Which of 9 crystals that contain germanium has a density of 6.972 g/cm³, within 0.100 g/cm³? We calculate the density for one candidate at a time with r2SCAN+D3(BJ)-ATM in the unnamed code.

The table lists the mean atomic mass of each candidate. These values are already known.

| candidate | mean atomic mass (u) |
|---|---|
| InGeTe3 (P-31m) | 114.05 |
| Pt8Si3Ge (P4/mmm) | 143.13 |
| TiWSi2Ge2 (F222) | 72.19 |
| Si3GeO8 (Cmmm) | 23.74 |
| MgGeO3 (Cmcm) | 28.99 |
| MgGeN2 (I-42d) | 31.24 |
| ZnGeO3 (R3c) | 37.20 |
| GaInGe2Te6 (P312) | 109.54 |
| HfTiSi3Ge (C2) | 63.87 |

For crystals that contain germanium, earlier results link the two properties. Those with a higher mean atomic mass mostly have a higher density. The next candidate is chosen on this basis. The first candidate is TiWSi2Ge2. Its density comes out as 8.332 g/cm³. This is too high. So a crystal with a lower mean atomic mass is next: HfTiSi3Ge, with 63.87 u. It gives 6.937 g/cm³. This is the crystal the search looked for.